Here the search runs over 12 crystals that contain aluminium. The aim is a formation energy of -0.83 eV/atom, within 0.07 eV/atom, and each candidate is calculated separately with HSE06 in VASP. Previous calculations provide the mean nearest-neighbour distance for all candidates. They are shown in the table that follows.

```
candidate             mean nearest-neighbour distance (Å)
AlGaTeS2 (P4_3)                                    2.3407
AlCuHg2Se4 (I-4)                                   2.4802
AlCuTe2 (I-42d)                                    2.6139
Al2GaBiO6 (R3)                                     1.9345
AlAgO2 (P6_3/mmc)                                  1.9661
AlSb (NiAs type)                                   2.8530
Al4Sb2AsP (Cm)                                     2.4704
AlGaAg2Se4 (I-4)                                   2.4697
YScAlInN4 (P2/m)                                   2.1985
Al3GaRu2 (C2)                                      2.5561
Al2InSi3C3N3 (P31m)                                1.8594
AlAuSeS (I2_12_12_1)                               2.3601
```

For crystals that contain aluminium, previous results indicate that the mean nearest-neighbour distance and the formation energy tend to rise together, those with a larger mean nearest-neighbour distance mostly having a higher formation energy. We use this to pick candidates.

1. For YScAlInN4, the first candidate, the calculation gives a formation energy of -1.16 eV/atom.
2. To bring the value up, we move to a larger mean nearest-neighbour distance and take AlAuSeS, at 2.3601 Å. The calculation gives -0.64 eV/atom.
3. The two latest results, taken on a straight line, point to a mean nearest-neighbour distance of roughly 2.3011 Å. We choose AlGaTeS2, whose mean nearest-neighbour distance of 2.3407 Å is the nearest remaining, and obtain -0.84 eV/atom.

Since the result is within the tolerance, the search has found its crystal.